We looked for a crystal with a density of 5.59 g/cm³, give or take 0.10 g/cm³, among 12 crystals that contain tellurium. Candidates were calculated one by one with MACE-MPA-0 in MACE.

The mean atomic mass is already known for every candidate and is listed below.

```
candidate,structure,mean atomic mass (u)
Be2Cd2TeS3,P3m1,58.3
AuSbTe2,R-3m,143.5
HfMoTe2Se2,P2/m,114.6
MgZnHgTe3,P3m1,112.2
Cd3Te2Se,C222,111.9
Pb4Te2SeS,C2/m,149.4
WTeO6,Fm-3m,50.9
Zn2TeS,P4/mmm,72.6
W2MoTeO12,Pmmm,49.0
YScAsTe,Cm,84.1
CdSnTeS,R3m,97.7
Ba3Zn3P2TeO14,P321,44.4
```

Earlier results for crystals that contain tellurium show that those with a higher mean atomic mass mostly have a higher density. This helps decide which candidate to try next.

The search begins with CdSnTeS, at 5.98 g/cm³.

Too high. We move to a lower mean atomic mass and try YScAsTe (84.1 u), which gives 5.57 g/cm³.

That matches the target of 5.59 g/cm³, so the search ends here.